The aim here is to find the thickness of a hydrogen-capped film with (110) faces for which SiGe (zinc blende) has a minimum direct gap of 2.16 eV, within 0.03 eV, using HSEsol calculations in VASP. The crystal structures had been relaxed with PBE before these calculations. Runs are limited to 6, 7.9, 9.9 and 11.9 Å, and no intermediate settings are available.

A first calculation is made at 9.9 Å and gives 1.68 eV.

As the result is too low and the direction of change is not yet known, a second calculation follows at 11.9 Å. It yields 1.58 eV.

This step went in the wrong direction. A run at 7.9 Å, on the other side, gives 1.85 eV.

The direction was correct, but the step was not large enough, so a run at 6 Å follows. It yields 2.16 eV.

The deviation from the target is now within the tolerance. In all, four runs were made.

The runs described above are listed in the table below in the order in which they were carried out.

```
thickness (Å)	minimum direct gap (eV)
9.9	1.68
11.9	1.58
7.9	1.85
6	2.16
```